The strain normal to the plane of Tl2SnCl6 (Fm-3m) is to reach 1.411 % within 0.200 %. The biaxial strain in the (001) plane needed is found by calculations with PBEsol in VASP 6.6.1. Runs are possible only at -1.5, -0.75, +0.75 and +1.5 %.

Run 1 at +1.5 %: -1.601 %. +0.75 % comes next, because the value is too low and a crystal that is stretched in a plane usually gets thinner across it. It yields -0.789 %. A straight line through the last two results points to about -1.28 %. The nearest setting, -1.5 %, gives 1.542 %. The search is complete after three runs, as this result lies within tolerance.